A crystal with a chosen density of states near the Fermi level, picked from crystals that contain iron

Target: a density of states near the Fermi level of 0.57 states/eV per atom, within 0.03 states/eV per atom. Candidates: 16 crystals that contain iron. Each is calculated in turn with PBE in VASP 6.6.1.

Known mean atomic mass for each candidate:

```json
[
  {"candidate": "Fe7Co", "structure": "Cmmm", "mean atomic mass (u)": 56},
  {"candidate": "ScNbFe4", "structure": "F-43m", "mean atomic mass (u)": 60},
  {"candidate": "FeSbAsS", "structure": "P4/nmm", "mean atomic mass (u)": 71},
  {"candidate": "MnFeCoPd", "structure": "Amm2", "mean atomic mass (u)": 69},
  {"candidate": "Fe3C2", "structure": "I4/mmm", "mean atomic mass (u)": 38},
  {"candidate": "NaLaTaFeO6", "structure": "F-43m", "mean atomic mass (u)": 49},
  {"candidate": "MnFe6", "structure": "C2/m", "mean atomic mass (u)": 56},
  {"candidate": "LaYFe2O6", "structure": "R32", "mean atomic mass (u)": 44},
  {"candidate": "CaFeCoP2", "structure": "I-4m2", "mean atomic mass (u)": 43},
  {"candidate": "Ca2FeSbO6", "structure": "P4/mmm", "mean atomic mass (u)": 35},
  {"candidate": "FeCoPt", "structure": "I4mm", "mean atomic mass (u)": 103},
  {"candidate": "FeCoNiRe", "structure": "Pmmm", "mean atomic mass (u)": 90},
  {"candidate": "Fe2Co7Ni", "structure": "P3m1", "mean atomic mass (u)": 58},
  {"candidate": "LaMnFe", "structure": "Imma", "mean atomic mass (u)": 83},
  {"candidate": "Fe5Ni", "structure": "P-3m1", "mean atomic mass (u)": 56},
  {"candidate": "Mn2Fe3Ni5", "structure": "P2/m", "mean atomic mass (u)": 57}
]
```

Among crystals that contain iron, those with a higher mean atomic mass mostly have a higher density of states near the Fermi level. The search uses this.

Starting with Fe2Co7Ni gives a density of states near the Fermi level of 1.01 states/eV per atom. Above the target. A lower mean atomic mass is needed, so Ca2FeSbO6 comes next, with 35 u. Its result is 0.30 states/eV per atom. A straight line through the last two results puts the target at a mean atomic mass of about 44 u. Of the candidates left, LaYFe2O6 comes nearest, with 44 u. It gives 0.59 states/eV per atom. This crystal meets the target. Done.